The question was at which number of layers the minimum direct gap of MoSe2 (R3m) comes to 1.481 eV, within 0.010 eV. We answered it with PBE+D3(BJ) calculations in VASP. Calculations are available only at 1, 2, 3 and 4 layers.

The starting point was 4 layers, which gave 1.338 eV. At the end of the range, the first run fell short of the target. This leaves only settings on one side as candidates. We therefore turn to 3 layers. It gives 1.411 eV.

Since the last step moved toward the target without reaching it, we went on to 2 layers. This gave 1.482 eV. This lies within the tolerance of the target value. No further runs are needed.